The question addressed is which of 13 bismuth-doped crystals has a substitution energy of 7.08 eV, within 0.30 eV. The substitution energy is calculated one candidate at a time with SevenNet-l3i5 in SevenNet. Values of distance to the site's neighbours from earlier calculations are given below for each candidate.

| candidate | crystal structure | defect | mean distance to neighbours (Å) |
|---|---|---|---|
| Si9Ge | R3m | Bi-doped, cell of 40 atoms | 2.647 |
| MgTe | wurtzite | Bi-doped, −0.5% biaxial strain in the (0001) plane, cell of 36 atoms | 2.864 |
| ZnCu2SiSe4 | I-4 | Bi-doped, cell of 32 atoms | 2.749 |
| Zn3CdSeS3 | R3m | Bi-doped, cell of 32 atoms | 2.748 |
| Zr2TiSiO8 | I-4m2 | Bi-doped, cell of 48 atoms | 2.116 |
| ScAuSn | half-Heusler | Bi-doped, cell of 24 atoms | 2.884 |
| HfNbCN | R3m | Bi-doped, cell of 28 atoms | 2.466 |
| Ti | P6/mmm | Bi-doped, cell of 36 atoms | 2.954 |
| Ag2GeS3 | Cmc2_1 | Bi-doped, cell of 36 atoms | 2.660 |
| ZrHfO4 | P-4m2 | Bi-doped, cell of 24 atoms | 2.227 |
| MgCu4Sn | F-43m | Bi-doped, cell of 24 atoms | 3.028 |
| Si7Ge | R3 | Bi-doped, cell of 32 atoms | 2.771 |
| BeCdTeSe | P3m1 | Bi-doped, cell of 36 atoms | 2.526 |

For bismuth-doped crystals, it is known from earlier results that a larger distance to the site's neighbours mostly goes with a lower substitution energy. Candidates are chosen with this in mind.

A first calculation was made for Bi-doped Si9Ge, giving 1.78 eV.

The value is too low. The search moves to a smaller distance to the site's neighbours. For Bi-doped Zr2TiSiO8, with 2.116 Å, the result is 7.84 eV.

The linear estimate based on the last two results is a distance to the site's neighbours of about 2.183 Å. Since Bi-doped ZrHfO4, with 2.227 Å, comes nearest among the remaining candidates, it was chosen, and 7.43 eV was found.

Since the result was too high, Bi-doped HfNbCN was chosen next for its larger distance to the site's neighbours of 2.466 Å. A value of 6.10 eV was obtained.

The search has been concluded without a match. On the basis of the results obtained so far and the rule used to guide the search, the wanted crystal is expected to have a distance to the site's neighbours between 2.227 Å and 2.466 Å, but none of the untried candidates falls in that range. The closest result, 7.43 eV, was obtained for Bi-doped ZrHfO4.